Tuning the lattice parameter a of ScInN2 (R-3m) by share of In replaced by Ga

The task is to find the share of In replaced by Ga at which ScInN2 (R-3m) has a lattice parameter a of 3.16 Å, within 0.01 Å. The runs use PBEsol in the unnamed code. Runs can be made only at 0, 33.3, 66.7 and 100 %. Settings in between cannot be run.

The search begins at 100 %, with a result of 3.11 Å.

A value that is too low at an end setting leaves one direction open. The search takes that direction. 66.7 % gives 3.16 Å.

This lies within the tolerance. The search ends.